# Search among crystals of four elements for a specified elastic constant C33

This section searches 11 crystals of four elements for one with an elastic constant C33 of 79.58 GPa within 10.00 GPa. Each candidate's elastic constant C33 is calculated in turn with PET-OMAD-S, using UPET. The candidates and their mean nearest-neighbour distance, as obtained in earlier calculations, are tabulated below.

| candidate | structure | mean nearest-neighbour distance (Å) |
|---|---|---|
| Li6InAuS4 | R-3 | 2.38 |
| Al2BAsP2 | I-4m2 | 2.23 |
| HfTaV2Ge2 | P4mm | 2.59 |
| LiBe2SiGe | P4/nmm | 2.36 |
| CdSn2Se2S | P3m1 | 2.85 |
| Zr2Si2SeS | P4mm | 2.63 |
| YGaIn2N4 | I4/mmm | 2.16 |
| ScZnInC2 | P-4m2 | 2.24 |
| MgZr2BrN3 | P4/mmm | 2.24 |
| Zn4TeSe2S | P3m1 | 2.42 |
| Y4Pd4SiBi | P4/m | 2.79 |

Among crystals of four elements, a larger mean nearest-neighbour distance has mostly gone with a lower elastic constant C33 in earlier results. This trend is used to choose which candidate to try.

A first calculation, for Y4Pd4SiBi, returns 111.72 GPa. This is too high, so a crystal with a larger mean nearest-neighbour distance comes next: CdSn2Se2S, whose mean nearest-neighbour distance is 2.85 Å. It gives 78.13 GPa. With this the search is complete after two runs: this is the crystal required.